Strain along [0001] under uniaxial stress as a handle on the c-axis lattice thermal conductivity at 300 K of LiAlO2 (R-3m)

Let's find, for LiAlO2 (R-3m), the strain along [0001] under uniaxial stress at which the c-axis lattice thermal conductivity at 300 K is 12.61 W/(m K), allowing 0.30 W/(m K) either way. The calculations are done with PBEsol in VASP. The runs available to us cover -4.5, -3, -1.5 and 0 %, and nothing in between.

Starting with 0 %, the result is 9.86 W/(m K). Because the first run used an extreme setting and undershot, every remaining candidate lies on the same side. Next up is −3 %, and it comes out at 11.94 W/(m K).

If the change were linear, the target would be at about −4.0 %. Nearest to that is −4.5 %, and the run there gives 13.43 W/(m K). No available setting works. The target of 12.61 W/(m K) lies between the results for −4.5 % and −3 %, two neighbouring settings, yet both miss the tolerance. Of the two, −3 % is closest with 11.94 W/(m K). Drawing a line between them, we would hit the target near −3.7 %.